Worked example: tuning the mean nearest-neighbour distance of Hf2V2Si3Ge (Pm) through the biaxial strain in the (001) plane

Problem: at which biaxial strain in the (001) plane does the mean nearest-neighbour distance of Hf2V2Si3Ge (Pm) reach 2.517 Å, within 0.001 Å? We answer this with PBE calculations in GPAW. Calculations are available only at the following settings: 0, +0.8, +1.6 and +2.4 %.

The first run, at +1.6 %, gives 2.534 Å. So far the result is too high. We know that stretching a crystal usually moves its atoms apart. Following that, the next run uses +0.8 % and yields 2.525 Å. From a linear estimate based on the last two results, the target lies near +0.09 %. At 0 %, the closest setting, the result is 2.517 Å. We have reached the target of 2.517 Å within the tolerance, so we stop.